The task is to find which of 10 crystals of space group P6_3/mmc has a density of 6.061 g/cm³, within 0.300 g/cm³. The density is calculated for one candidate at a time with LDA in SIESTA.

The following table gives the known mean atomic mass of each candidate.

```
candidate  mean atomic mass (u)
PbTe                        167
VTe2                        102
Ti4AlN3                      33
Co2Ge                        63
BaAgP                        92
Na3Sb                        48
NbTe2                       116
SiO2                         20
NaS                          28
TaTe2                       145
```

For crystals of space group P6_3/mmc, previous results indicate that the density is mostly higher when the mean atomic mass is higher. This is used to order the candidates.

1. Starting with Ti4AlN3, the result was 4.966 g/cm³.
2. Too low. Following the rule of thumb, Na3Sb was chosen next for its higher mean atomic mass of 48 u, and it gave 2.891 g/cm³.
3. The result for Na3Sb moved away from the target, contrary to the rule of thumb. The mean atomic mass is evidently not the sole factor. The search continues. As the value is too low, the search moved to a higher mean atomic mass, choosing VTe2 (102 u). The calculation gave 7.091 g/cm³.
4. A linear estimate from the last two results placed the target at a mean atomic mass of about 89 u. The nearest candidate left was BaAgP (92 u), which gave 6.255 g/cm³.

The result matches the target of 6.061 g/cm³, so this is the crystal that was looked for. The search took four runs.